**Data on PtSe2 (CdI2 type): lattice parameter a versus pressure**

This section follows a search for the pressure that brings the lattice parameter a of PtSe2 (CdI2 type) to 3.7528 Å, with a tolerance of 0.0009 Å, based on PBE+D3(BJ) runs in VASP. Runs are available at 0, 1, 2 and 3 GPa and at no other settings, which means the setting in question can only be one of these.

Starting at 0 GPa, the calculation gives 3.7716 Å. It is known that pressure usually shortens the lattice parameters. With the current value too high, this pointed the search toward 2 GPa, and the run there gave 3.7593 Å. From a straight line through the last two runs, the target should be reached at about 3.1 GPa. The next run is therefore made at 3 GPa, the nearest setting available, and gives 3.7531 Å. The result is within the tolerance of the target, which concludes the search.